### Finding the strain along [11-20] under uniaxial stress at which Ga2TeSe (P3m1) attains a chosen volume per atom

Using PBE+D3(BJ) in GPAW, I searched for the strain along [11-20] under uniaxial stress at which the calculated volume per atom of Ga2TeSe (P3m1) equals 27.06 Å³ to within 0.02 Å³. Calculations can be carried out only at the following settings: -1.6, -0.8, 0, +0.8 and +1.6 %.

The initial calculation at 0 % resulted in 27.19 Å³.

Given that stretching a crystal usually gives it more volume, and that the value so far was too high, the appropriate next setting was -1.6 %. At this setting I found 26.95 Å³.

A linear estimate from the last two runs places the target near -0.87 %. I therefore ran at -0.8 %, the closest setting available, and obtained 27.07 Å³.

This lies within the tolerance around the target of 27.06 Å³, so I ended the search after three runs.